**Finding the biaxial strain in the (001) plane that gives H4SeCN2 (P-42_1m) a chosen exciton binding energy**

For H4SeCN2 (P-42_1m), an exciton binding energy of 2.264 eV is targeted, with a tolerance of 0.010 eV. The biaxial strain in the (001) plane is varied, and each setting is calculated with HSE06+BSE in VASP. Each crystal structure had first been relaxed using HSE06+D3. The calculations are available only at the following settings: 0, +1, +2 and +3 %.

The first run, at 0 %, gives 2.202 eV. The first run was made at an extreme setting. Its result was too low. This left only the settings on one side as candidates. The next choice was +2 %, which gave 2.324 eV. A straight line through the last two runs reaches the target at about +1.0 %. The nearest available setting is +1 %, which gives 2.264 eV. This value is within the tolerance. The search ends after three runs.